The shear modulus across crystals of space group Pmm2 and the search for a chosen value

The question addressed here is which of 10 crystals of space group Pmm2 has a shear modulus of 17.7 GPa, within 0.7 GPa. The shear modulus is calculated with PBEsol in VASP 6.6.1 for one candidate at a time. The mean nearest-neighbour distance of each candidate, known from earlier calculations, is listed in the following table.

```json
[
  {"candidate": "Zn4Te3S", "mean nearest-neighbour distance (Å)": 2.48},
  {"candidate": "Mg2Cd2Te2SeS", "mean nearest-neighbour distance (Å)": 2.60},
  {"candidate": "Hg4Te3S", "mean nearest-neighbour distance (Å)": 2.69},
  {"candidate": "MgZnTeSe", "mean nearest-neighbour distance (Å)": 2.55},
  {"candidate": "AlBSbAs", "mean nearest-neighbour distance (Å)": 2.29},
  {"candidate": "Be3CdTe3Se", "mean nearest-neighbour distance (Å)": 2.38},
  {"candidate": "Al4BiSb3", "mean nearest-neighbour distance (Å)": 2.68},
  {"candidate": "AlIn5As2P4", "mean nearest-neighbour distance (Å)": 2.50},
  {"candidate": "Cd4Te3S", "mean nearest-neighbour distance (Å)": 2.67},
  {"candidate": "CaHgAsI", "mean nearest-neighbour distance (Å)": 2.74}
]
```

Previous results for crystals of space group Pmm2 suggest an opposing trend: where the mean nearest-neighbour distance is larger, the shear modulus is mostly lower, and the search draws on this. The search begins with Mg2Cd2Te2SeS, whose shear modulus comes out as 14.0 GPa. The result lies below the target, so the next candidate should have a smaller mean nearest-neighbour distance. This is MgZnTeSe, whose mean nearest-neighbour distance is 2.55 Å, and it yields 17.8 GPa. This is accordingly the crystal that the search set out to find.